### Finding the strain along [110] under uniaxial stress that gives NiAu3 (Cu3Au type) a chosen volume per atom

We want to find the strain along [110] under uniaxial stress at which NiAu3 (Cu3Au type) has a volume per atom of 15.585 Å³, give or take 0.006 Å³. To do so, we run calculations with PBEsol in SIESTA. Only the following settings can be computed: -1.5, 0, +1.5 and +3 %.

Starting at 0 %, the calculation returns 15.641 Å³.

It is known that stretching a crystal usually gives it more volume. Because the result obtained so far is too high, the next run uses -1.5 %, and it yields 15.581 Å³.

With 15.581 Å³ at -1.5 %, the 15.585 Å³ target is met after two runs.

The runs also allow an interpolated estimate: exactly 15.585 Å³ at about -1.40 %.